A search over shear strain between [001] and [100] for a given mean nearest-neighbour distance in Ni3Ru (Pmmn)

The aim here is a mean nearest-neighbour distance of 2.471 Å for Ni3Ru (Pmmn), accurate to 0.001 Å, and the setting to vary is the shear strain between [001] and [100]. All runs use PBEsol in VASP. We should keep in mind that runs can only be made at the following settings: 0, +1.12, +2.25 and +3.38 %.

The first calculation is done at 0 %. It gives 2.487 Å.

With the first run at one end of the range and its value too high, there is only one direction left to search. +2.25 % comes next and yields 2.471 Å. That lies within the tolerance of the target, so the search ends here.